Finding the share of Si replaced by Ge at which NiPdIr2Si4 (Pm) reaches a given lattice parameter b

The lattice parameter b of NiPdIr2Si4 (Pm) depends on the share of Si replaced by Ge. We seek the setting that gives 3.41 Å, within 0.01 Å, using calculations with LDA in SIESTA. Only the settings 0, 25, 50, 75 and 100 % may be used for runs. Intermediate values are not accessible.

The calculation at 50 %, our starting point, gives 3.49 Å. This value is too high. One run alone cannot show which way to go, so we next calculate at 25 %, with the result 3.42 Å. This agrees with the target within the tolerance, and the search concludes.